# A search among crystals that contain oxygen for a given band gap

To find a crystal among 12 crystals that contain oxygen whose band gap equals 5.81 eV within 0.20 eV, we calculated the band gap candidate by candidate using LDA in ABINIT 10.8.3. Prior to these calculations, the crystal structures were relaxed with r2SCAN.

For all candidates, the mean atomic mass is available in advance and is summarized below.

| candidate | structure | mean atomic mass (u) |
|---|---|---|
| ZnCuO2 | P3m1 | 40.2 |
| HfSO | P2_13 | 75.5 |
| ZrGe3O8 | P-4m2 | 36.4 |
| CdO | wurtzite | 64.2 |
| ZrO2 | I4_1/amd | 41.1 |
| SiO2 | P3_121 | 20.0 |
| Ba2TiSnO6 | P4/mmm | 53.7 |
| AlSbO4 | I-4 | 35.5 |
| SiO2 | P3_221 | 20.0 |
| SrNb2PbO6 | Fm-3m | 57.7 |
| Ge3SnO8 | P2 | 38.7 |
| Rb8SiGeO8 | P1 | 50.7 |

Since earlier results for crystals that contain oxygen show that a smaller band gap is mostly found where the mean atomic mass is higher, the search was directed accordingly.

We began with HfSO, for which the calculation yields 2.69 eV. As the value lies below the target, the search continued with Rb8SiGeO8, which has a lower mean atomic mass of 50.7 u and gives 2.27 eV. Contrary to the rule of thumb, the result for Rb8SiGeO8 moved away from the target, indicating that the mean atomic mass is not the sole factor, and the search continued with the remaining candidates. As the value lies below the target, the search continued with SiO2 (P3_121), which has a lower mean atomic mass of 20.0 u and gives 5.74 eV. Its value matches the target of 5.81 eV within the tolerance, so this is the crystal that was sought.